# Finding a crystal with a set maximum zone-centre phonon frequency without LO shift among crystals that contain silicon

To find which of 9 crystals that contain silicon reaches a maximum zone-centre phonon frequency without LO shift of 445.3 cm⁻¹ within 20.0 cm⁻¹, we ran SevenNet-l3i5 calculations in SevenNet 0.13.0, one candidate at a time.

The mean nearest-neighbour distance of each candidate was already known from earlier calculations and is listed below.

| candidate | mean nearest-neighbour distance (Å) |
|---|---|
| NbSi2Ge4Pb (Pm) | 2.52 |
| CeNi2SiGe (I4mm) | 2.49 |
| SiGe2PbO8 (P2) | 1.85 |
| Pt4Si3Ge (R3m) | 2.51 |
| TiNi2IrSi4 (Pm) | 2.42 |
| Zn4SiSnO8 (F-43m) | 1.90 |
| ThPd2Si2 (I4/mmm) | 2.59 |
| SiGeSn (Cm) | 2.49 |
| Ti3Nb3Si2C4 (P3m1) | 2.25 |

We used a trend from earlier results for crystals that contain silicon: those with a larger mean nearest-neighbour distance mostly have a lower maximum zone-centre phonon frequency without LO shift. For Zn4SiSnO8, the first candidate, the result was 718.1 cm⁻¹. This was too high, so a crystal with a larger mean nearest-neighbour distance came next: Ti3Nb3Si2C4, whose mean nearest-neighbour distance is 2.25 Å. It gave 627.9 cm⁻¹. Since the result was too high, we chose NbSi2Ge4Pb, with a larger mean nearest-neighbour distance (2.52 Å). Its result was 354.2 cm⁻¹. Joining the last two results by a straight line gave a mean nearest-neighbour distance of about 2.43 Å. We took TiNi2IrSi4, the nearest remaining candidate at 2.42 Å, and got 444.6 cm⁻¹. So this was the crystal in question, found after four runs.